This entry records a search among 14 crystals of space group Cmc2_1 for one with a band gap of 3.25 eV, within 0.20 eV. Candidates are calculated one after another with LDA, using VASP. These calculations start from structures that had already been relaxed with r2SCAN.

The candidates are listed below with their mean atomic mass, which is already known.

```json
[
  {"candidate": "BaZnF4", "mean atomic mass (u)": 46.5},
  {"candidate": "MoAsP", "mean atomic mass (u)": 67.3},
  {"candidate": "ZnPbF4", "mean atomic mass (u)": 58.1},
  {"candidate": "BaSrCuP2", "mean atomic mass (u)": 70.1},
  {"candidate": "Hf3CoNiSi3", "mean atomic mass (u)": 92.2},
  {"candidate": "ScIn2N3", "mean atomic mass (u)": 52.8},
  {"candidate": "LaTaO4", "mean atomic mass (u)": 64.0},
  {"candidate": "Al2InN3", "mean atomic mass (u)": 35.1},
  {"candidate": "Zn3Se2S", "mean atomic mass (u)": 64.4},
  {"candidate": "TaAlO4", "mean atomic mass (u)": 45.3},
  {"candidate": "Ga3AsN2", "mean atomic mass (u)": 52.0},
  {"candidate": "ScTaO4", "mean atomic mass (u)": 48.3},
  {"candidate": "MoP2", "mean atomic mass (u)": 52.6},
  {"candidate": "WAs2", "mean atomic mass (u)": 111.2}
]
```

Candidates are picked using a trend seen in earlier results for crystals of space group Cmc2_1, where a higher mean atomic mass mostly goes with a smaller band gap.

ZnPbF4 is tried first and gives 4.25 eV. The value is above the target. The next candidate has a higher mean atomic mass: BaSrCuP2, at 70.1 u, which gives 0.00 eV. Drawing a straight line through the two latest results gives a mean atomic mass of about 60.9 u. LaTaO4, with 64.0 u, is the nearest of those remaining and gives 3.25 eV. That matches the target of 3.25 eV, and the search stops after three runs.